# Which of the crystals that contain sulfur has the wanted formation energy

Problem: find a crystal among 8 crystals that contain sulfur with a formation energy of −1.32 eV/atom, within 0.05 eV/atom. Method: calculate the formation energy with PBE in VASP, candidate by candidate.

For each candidate the volume per atom is already known from earlier calculations:

```
candidate,structure,volume per atom (Å³)
BaSrPb2S4O16,Pm,14.15
ZnPb4Se4S4,R3m,28.32
Mg2Zn2Cd2SO5,Cm,15.11
HfWS8,P422,19.23
Mg7ZnS8,P3m1,22.68
Sc2GeS4,I-4m2,20.83
GdAgS2,R3m,26.97
Ta3SbS10,P4mm,38.70
```

For crystals that contain sulfur, earlier results show that volume per atom and formation energy mostly rise together: a larger volume per atom usually means a higher formation energy. The choice follows from this.

The first candidate is Mg2Zn2Cd2SO5, with a formation energy of −1.49 eV/atom.

Since the value is too low, we choose Sc2GeS4, whose volume per atom is larger, at 20.83 Å³. Its result is −1.34 eV/atom.

This crystal meets the target of −1.32 eV/atom within the tolerance, so it is the one we wanted.